Using UPET with PET-MAD-S 1.6, candidates among 17 crystals that contain copper are calculated one by one until one has an elastic constant C12 of 63.92 GPa, within 3.00 GPa. The table below gives the formation energy of the candidates as found in earlier calculations.

| candidate | structure | formation energy (eV/atom) |
|---|---|---|
| Li4CuAsF3 | P6/mmm | -1.806 |
| CdCu3S4 | P3m1 | -0.361 |
| Ga2CuSbS2 | I-4m2 | -0.454 |
| CuAu2Sn3 | P6_3/mmc | -0.087 |
| Cu2Sn | I4/mmm | 0.132 |
| Cu3W4 | P6/mmm | 0.319 |
| Y4Zn2CuIr | R-3m | -0.523 |
| Cu3AuPd2Sn6 | R3 | -0.177 |
| Al3CuPt | P3m1 | -0.670 |
| Tl2CuAgTe4 | I-4 | -0.189 |
| ZnCu2GeSe4 | I-4 | -0.440 |
| AlGaCu2Te4 | I-4 | -0.397 |
| LiCu3Sn2 | P-3m1 | 0.065 |
| Cu2HgPbTe4 | I-42m | -0.163 |
| NaCuI2 | P4/mmm | -0.762 |
| CuAuSn | R-3m | 0.020 |
| InCuSn | R-3m | -0.010 |

Earlier results for crystals that contain copper show that those with a higher formation energy mostly have a higher elastic constant C12. This guides the choice. Starting with ZnCu2GeSe4, the elastic constant C12 comes out at 50.95 GPa. The result lies below the target. The next candidate therefore has a higher formation energy: CdCu3S4, at -0.361 eV/atom, which gives 65.57 GPa. That matches. Search done after two runs.